A target volume per atom among crystals that contain tin

This section searches 12 crystals that contain tin for one with a volume per atom of 17.33 Å³, to within 0.70 Å³. Candidates are calculated one at a time with SevenNet-0 in SevenNet.

The mean atomic mass of every candidate is already known and is listed in the following table.

```
candidate                  mean atomic mass (u)
SnSb7 (R3m)                               121.4
ZnSnO2 (I4_1/amd)                          54.0
Sn3PbO8 (Cmmm)                             57.6
Si3Sn3N8 (C2)                              39.5
FeSnBi2O6 (R3)                             68.9
SrSnO3 (cubic perovskite)                  50.9
Ba3Ti2SnO9 (Cmmm)                          51.4
Hf3SnO8 (P3m1)                             65.2
Cu3Ag3Sn2 (Pmm2)                           94.0
CoNi2Sn6 (I4/mmm)                          98.7
HfSnO4 (Pmmm)                              60.2
CoNiCu4Sn2 (C2/m)                          76.2
```

Earlier results suggest a useful rule for crystals that contain tin: where the mean atomic mass is higher, the volume per atom is mostly larger as well. The search followed this rule in choosing candidates.

The search begins with CoNi2Sn6, for which the calculation gives 20.59 Å³. Since the result lies above the target, the next candidate should have a lower mean atomic mass. This is Cu3Ag3Sn2, with 94.0 u, and its calculation gives 17.05 Å³. With this result the search is complete: this crystal is the one that was looked for, and it took two runs to find it.